### Which biaxial strain in the (001) plane gives Li2PbAsN (P4/mmm) the wanted in-plane stress

At which biaxial strain in the (001) plane does the in-plane stress of Li2PbAsN (P4/mmm) reach -0.8 GPa, within 0.2 GPa? We answer this with MACE-MPA-0 calculations in MACE. Our setup supports runs at -1, -0.5, +0.5 and +1 % only.

At +1 %, the first calculation yields 1.4 GPa.

The value so far is too high. Since more stretching needs more tensile stress, the search moves to -0.5 %, which gives -0.8 GPa. The result matches the target of -0.8 GPa within the tolerance, and the search stops after two runs.